## Matching a desired maximum zone-centre phonon frequency without LO shift within a set of crystals of space group P3m1

This search goes through 11 crystals of space group P3m1 to find one with a maximum zone-centre phonon frequency without LO shift of 296.08 cm⁻¹ within 10.00 cm⁻¹. The calculations use PET-OMat-S in UPET, one crystal at a time. Earlier calculations provide the bulk modulus for every candidate, as summarised below.

```
candidate	bulk modulus (GPa)
B3SbAsP	121.6
CaGeP2	39.3
CoNiRuSi6	151.3
TaVMoP3	186.9
CoNiCu	177.3
Cd4Hg2Se3S3	47.2
Zn4Te2SeS	50.7
TiTa2NbCo8	200.1
TiAlCu	97.0
NbVC	207.1
BaSrZnAs2	35.1
```

For crystals of space group P3m1, previous results indicate that the maximum zone-centre phonon frequency without LO shift is mostly higher where the bulk modulus is higher. This trend is used to choose candidates.

A first calculation, for TaVMoP3, yields 421.74 cm⁻¹. The result lies above the target. We therefore move to a lower bulk modulus and calculate CoNiRuSi6 (151.3 GPa), which yields 360.76 cm⁻¹. Following a straight line through the last two results, the target should lie near a bulk modulus of 113.5 GPa. The closest remaining candidate, B3SbAsP at 121.6 GPa, gives 760.54 cm⁻¹. Contrary to the rule of thumb, B3SbAsP lies further from the target than before. So the bulk modulus does not decide alone, and we go on. Since the value is too high, the next candidate is BaSrZnAs2, with a lower bulk modulus of 35.1 GPa. Its result is 178.73 cm⁻¹. A straight line through the last two results places the target at a bulk modulus of about 52.5 GPa. The closest remaining candidate is Zn4Te2SeS (50.7 GPa), which gives 288.65 cm⁻¹. Since this is within the tolerance of the target, no further crystals need to be examined.